Searching arsenic-doped crystals that contain selenium for a set substitution energy

The task was to find, among 11 arsenic-doped crystals that contain selenium, one whose substitution energy was 3.183 eV within 0.090 eV. Candidates were calculated one at a time with r2SCAN in the unnamed code. Each candidate's distance to the site's neighbours, taken from earlier calculations, is given in the table.

```
candidate    crystal structure                             defect  mean distance to neighbours (Å)
MgZnSe2                   P3m1         As-doped, cell of 36 atoms                             2.49
Pb4TeSeS2                  R3m         As-doped, cell of 32 atoms                             2.99
Ga4SnSb2Se               I-42m         As-doped, cell of 40 atoms                             2.49
HgSe               zinc blende         As-doped, cell of 32 atoms                             2.55
Bi3SbTe3Se3                  –  As-doped, sheet, cell of 20 atoms                             2.81
ZnCu2GeSe4               I-42m         As-doped, cell of 32 atoms                             2.37
KNaSe             half-Heusler         As-doped, cell of 24 atoms                             3.21
TaSn2Se3S3                   –  As-doped, sheet, cell of 27 atoms                             2.62
Mg2GaCuSe4               I-42m         As-doped, cell of 40 atoms                             2.48
Sr5TeSe4                  I4/m         As-doped, cell of 40 atoms                             3.20
Mg2Cd3Se5                I-4m2         As-doped, cell of 50 atoms                             2.59
```

For arsenic-doped crystals that contain selenium, a larger distance to the site's neighbours had mostly come with a higher substitution energy in earlier results, so the search followed that trend. The search began with As-doped TaSn2Se3S3, at 1.626 eV. To bring the value up, we picked As-doped Pb4TeSeS2, with a larger distance to the site's neighbours of 2.99 Å, and obtained 1.710 eV. Too low: the next choice was As-doped KNaSe, whose distance to the site's neighbours was larger at 3.21 Å. The result was 3.167 eV. This was the crystal being looked for, and the search ended there.